Target: a formation energy of -2.83 eV/atom, within 0.03 eV/atom. Candidates: 8 crystals that contain silicon. Each is calculated with r2SCAN in VASP 6.6.1, one at a time. For each candidate, the volume per atom from earlier calculations is shown in the table.

```
candidate	volume per atom (Å³)
Si3Ge2Sn3PbC3 (Cm)	19.9
NiIr3Si8 (Pm-3m)	14.7
V2Si2O7 (Fd-3m)	8.6
SiGeSn2Te8 (Pmmm)	32.7
TiMoSiC3 (P3m1)	12.1
Si2Ge3Sn3 (Cm)	26.5
ZrSi3Ge2C2 (Amm2)	16.5
Si7Ge (R3)	18.4
```

Earlier results for crystals that contain silicon show that those with a larger volume per atom mostly have a higher formation energy. This guides the choice. The search begins with Si3Ge2Sn3PbC3. The calculated formation energy is 0.51 eV/atom. This is too high. A crystal with a smaller volume per atom is next: TiMoSiC3, with 12.1 Å³. It gives 0.02 eV/atom. The result exceeds the target. We move to V2Si2O7, with a smaller volume per atom of 8.6 Å³, and get -2.81 eV/atom. This crystal matches the target. No further candidates are needed.